### Setting the volume per atom of CdTe (zinc blende) by variation of biaxial strain in the (001) plane

This entry records a search for the biaxial strain in the (001) plane at which CdTe (zinc blende) has a volume per atom of 33.848 Å³, to within 0.030 Å³. All runs use LDA in CP2K. It should be recorded that runs were possible at -1.5, -0.75, 0, +0.75 and +1.5 % and at no other settings.

A first calculation was made at 0 %. It gave 33.555 Å³. Given that stretching a crystal usually gives it more volume, a value that is too low indicates on which side the next setting should lie. Accordingly, +0.75 % was chosen and gave 33.713 Å³. According to a linear estimate based on the last two runs, the target lies at about +1.39 %. The nearest possible setting is +1.5 %, and it gave 33.860 Å³. The target is thus met within the tolerance, and the search concludes.